At what share of Y replaced by La does the density of Y3ScO6 (R3) reach 5.4 g/cm³, within 0.1 g/cm³? Calculations with AM05 in SIESTA answer this. Only 0, 33.3, 66.7 and 100 % are open to calculation.

The first run, at 66.7 %, gives 5.8 g/cm³.
The value is too high. One run cannot tell the direction. We try 0 % next and get 5.0 g/cm³.
A linear estimate from the last two points gives about 33 %. We run the closest available setting, 33.3 %, and get 5.4 g/cm³.
This meets the target, 5.4 g/cm³, within the tolerance. The search took three runs.